## Screening of crystals that contain tellurium for band gap

Which of 12 crystals that contain tellurium has a band gap of 3.533 eV, within 0.080 eV? The band gap is calculated for one candidate at a time with PBE0@PBE in GPAW 26.7.0. The crystal structures were relaxed beforehand with r2SCAN.

The table lists the known mean atomic mass of every candidate.

| candidate | structure | mean atomic mass (u) |
|---|---|---|
| Pb2TeSe | Cm | 155 |
| Mg4TeS3 | Pm | 40 |
| Zn7HgTe8 | Pm | 105 |
| ZnTe | P3m1 | 96 |
| Mg3Cd3Te5Se | P3m1 | 94 |
| Cs2TeCl6 | Fm-3m | 67 |
| ZrSnTeS3 | P2_1 | 72 |
| MgZnCd2Hg2Te6 | C2 | 123 |
| Sn2TeS3 | C2 | 77 |
| Cd4TeSeS2 | Pmm2 | 90 |
| Cd3TeSe2 | P6_3mc | 104 |
| K2Te | antifluorite | 69 |

The choice is guided by earlier results for crystals that contain tellurium, in which the band gap is mostly smaller where the mean atomic mass is higher. Starting with Zn7HgTe8, the result is 2.358 eV. To raise the result, Cs2TeCl6, with a lower mean atomic mass of 67 u, is calculated next: 4.141 eV. From the last two results, a linear estimate gives a mean atomic mass of about 80 u. The closest candidate left is Sn2TeS3 (77 u), which gives 3.006 eV. The last two results, joined by a straight line, point to a mean atomic mass near 72 u. Among those left, ZrSnTeS3 at 72 u is closest, and it gives 3.057 eV. Too low, so the search turns to a lower mean atomic mass, choosing K2Te (69 u), which gives 3.577 eV. The search ends here, as this crystal fulfils the requirement.